The task is to find, among 9 cadmium-doped crystals, a crystal whose maximum gap near the Fermi level is 2.7 eV, to within 0.1 eV. Each candidate is calculated in turn with r2SCAN in the unnamed code.

We begin with what is already known. Earlier calculations provide the distance to the site's neighbours for every candidate, and these values are collected here.

<table>
<tr><th>candidate</th><th>crystal structure</th><th>defect</th><th>mean distance to neighbours (Å)</th></tr>
<tr><td>GaInCuAgSe4</td><td>I-4</td><td>Cd-doped, cell of 32 atoms</td><td>2.6541</td></tr>
<tr><td>In4CuAg3Te8</td><td>P-4</td><td>Cd-doped, cell of 32 atoms</td><td>2.8303</td></tr>
<tr><td>PbTe</td><td>rock salt</td><td>Cd-doped, cell of 32 atoms</td><td>3.1431</td></tr>
<tr><td>ZnCu2SiS4</td><td>Pmn2_1</td><td>Cd-doped, cell of 32 atoms</td><td>2.5213</td></tr>
<tr><td>Al3Ga2InTe6</td><td>–</td><td>Cd-doped, sheet, cell of 36 atoms</td><td>2.7705</td></tr>
<tr><td>ScTlS2</td><td>P6_3/mmc</td><td>Cd-doped, +1% biaxial strain in the (0001) plane, cell of 32 atoms</td><td>2.6781</td></tr>
<tr><td>InS</td><td>Pnnm</td><td>Cd-doped, cell of 32 atoms</td><td>2.6466</td></tr>
<tr><td>Sc2AlInO6</td><td>R3</td><td>Cd-doped, cell of 40 atoms</td><td>2.2200</td></tr>
<tr><td>ZnH4SeN2</td><td>P2_1</td><td>Cd-doped, cell of 32 atoms</td><td>2.3266</td></tr>
</table>

The choice is guided by earlier results for cadmium-doped crystals. In these, a larger distance to the site's neighbours mostly comes with a smaller maximum gap near the Fermi level.

Our first choice is Cd-doped PbTe, and its maximum gap near the Fermi level turns out to be 0.7 eV.

That is too low, so the next candidate should have a smaller distance to the site's neighbours: Cd-doped GaInCuAgSe4, at 2.6541 Å. It gives 0.2 eV.

The result for Cd-doped GaInCuAgSe4 moved away from the target, against the rule of thumb. So the distance to the site's neighbours is not all that counts. The search continues. As the value falls short of the target, a crystal with a smaller distance to the site's neighbours is chosen next. This is Cd-doped Sc2AlInO6, at 2.2200 Å, and the result is 3.8 eV.

A linear estimate from the two most recent results suggests a distance to the site's neighbours of roughly 2.3526 Å. The closest candidate left is Cd-doped ZnH4SeN2, at 2.3266 Å, which yields 2.7 eV.

This crystal therefore meets the target, and the search stops after four runs.